Runs with PBEsol in VASP 6.6.1 are used to find the biaxial strain in the (001) plane at which BeSO4 (I-4) reaches a strain normal to the plane of 0.57 %. A deviation of up to 0.10 % is accepted. We can run at -2, -1, +1 and +2 %. No other settings are possible.

First run: at -2 %, the value is 1.11 %. The value so far is too high. We know that a crystal that is stretched in a plane usually gets thinner across it. This points to -1 % as the next setting. It gives 0.55 %. The tolerance is met, so the search ends. It took two runs in total. Between the runs, the interpolated setting for exactly 0.57 % is about -1.04 %.